This search looks for the biaxial strain in the (0001) plane at which the strain normal to the plane of NbMoN2 (P-6m2) comes to 1.367 %, within 0.100 %. Each run uses r2SCAN in VASP 6.6.1. Only the values -2, -1, +1 and +2 % can be sampled in the calculations.

The search begins at +2 %, which gives −1.235 %. The value is too low at this point. We moved to −1 %, since a crystal that is stretched in a plane usually gets thinner across it. The new value is 0.664 %. A linear estimate from the last two runs puts the target near −2.1 %. The closest setting is −2 %. It gives 1.379 %. The value is within the tolerance. No further runs are needed. The search took three runs.